Films that contain silicon screened for a given ionisation energy

This page records a search among 11 films that contain silicon for an ionisation energy of 4.869 eV, within 0.100 eV. Each candidate is calculated in turn with PW91 in GPAW. All structures had been relaxed beforehand, with PBEsol. Values of band gap, known for each candidate from previous calculations, are summarised in the following table.

| candidate | crystal structure | film | band gap (eV) |
|---|---|---|---|
| Si2Te3O10(001) | – | 9 Å, Si at the surface | 3.3 |
| Zn2Si2Sb2AsP(11-20) | – | 8 Å, P at the surface | 0.4 |
| SnSiO4(010) | Cmmm | 6.4 Å | 1.6 |
| Si7C(010) | Cm | 3.6 Å | 0.7 |
| TiSiC2(11-20) | P3m1 | 6.5 Å | 0.8 |
| Si3GeSn2(010) | Imm2 | 8.3 Å, H-capped | 0.8 |
| Si5Sn(010) | Imm2 | 11.9 Å, H-capped | 0.6 |
| SiO2(001) | P4_32_12 | 9.1 Å | 3.4 |
| Si3Ge2Sn(010) | Imm2 | 4.0 Å, H-capped | 1.5 |
| Si3N4(0001) | P6_3/m | 5.8 Å | 2.4 |
| Si2GeC(100) | Pmn2_1 | 10.2 Å | 0.3 |

Previous calculations on films that contain silicon mostly show a higher ionisation energy for those with a larger band gap. The search was guided accordingly. A first calculation for Si5Sn(010) yields 4.360 eV. Too low a value is found, so the search moves to a larger band gap. For TiSiC2(11-20), with 0.8 eV, 4.290 eV is obtained. For TiSiC2(11-20), the value moved away from the target, contrary to the rule of thumb. The band gap is therefore not the only factor, and the search goes on. With the result below the target, Si3Ge2Sn(010) is calculated next, as its band gap of 1.5 eV is larger. This yields 4.804 eV. Since the result lies within the tolerance of the target, the search among the crystals is ended here, after three runs.